We look for the strain along [11-20] under uniaxial stress that gives Al2Ga4As3P3 (P3m1) a transverse strain of 0.118 %, within 0.030 %, using GFN1-xTB calculations in tblite. The available runs cover -1, -0.5, +0.5 and +1 % and nothing in between.

A first run at -1 % returns 0.251 %. It is known that a crystal that is stretched in one direction usually shrinks across it. With the current value too high, the search moves to +0.5 % and obtains -0.134 %. Treating the change between the last two runs as linear, we expect the target near -0.48 %. The run at -0.5 %, the nearest available, gives 0.127 %. The value meets the target of 0.118 % within the tolerance. The search is complete after three runs.